# Which biaxial strain in the (001) plane gives Ti2NiPd3Ge3 (Amm2) the density I want

This page records a search for the biaxial strain in the (001) plane that brings the density of Ti2NiPd3Ge3 (Amm2) to 8.78 g/cm³ (tolerance 0.01 g/cm³), using PBEsol in GPAW 26.7.0. Runs are possible at -2.25, -1.5, -0.75 and 0 % and at no other settings.

At 0 % the result is 8.59 g/cm³.

The result so far is too low. Since stretching a crystal usually lowers its density, I moved to −1.5 %, which gives 8.72 g/cm³.

A straight line through the last two runs reaches the target at about −2.19 %. The nearest setting available is −2.25 %, which gives 8.78 g/cm³.

That is close enough to 8.78 g/cm³, so I ended the search here.